**A search through crystals of space group Cm for a given formation energy**

Which of 10 crystals of space group Cm has a formation energy of -0.46 eV/atom, within 0.10 eV/atom? We calculate the formation energy for one candidate at a time. Each run uses r2SCAN in VASP 6.6.1. Previous calculations provide the mean nearest-neighbour distance for all candidates. They are listed in the following table.

```
candidate,mean nearest-neighbour distance (Å)
Y2Sc2ZrHfO10,2.08
YSc4Al2N7,2.09
Al3InSb3As,2.60
Ga5InP6,2.37
GaIn3Sb2As2,2.61
TiWN,2.08
Hf2TiNbO8,2.01
Ga7Ge5,2.64
In5SbAs3P,2.63
GaCuHg2Se3S,2.42
```

Earlier results for crystals of space group Cm show a trend. Those with a larger mean nearest-neighbour distance mostly have a higher formation energy. We use this to choose the next candidate.

The first candidate is Hf2TiNbO8. Its formation energy comes out as -3.46 eV/atom. The result is below the target. The next candidate should have a larger mean nearest-neighbour distance. We take Al3InSb3As, whose mean nearest-neighbour distance is 2.60 Å. It gives -0.30 eV/atom. We are above the target. Next is Ga5InP6, with a smaller mean nearest-neighbour distance of 2.37 Å. Its result is -0.48 eV/atom. The target of -0.46 eV/atom is met by Ga5InP6, with -0.48 eV/atom. In total we made three runs.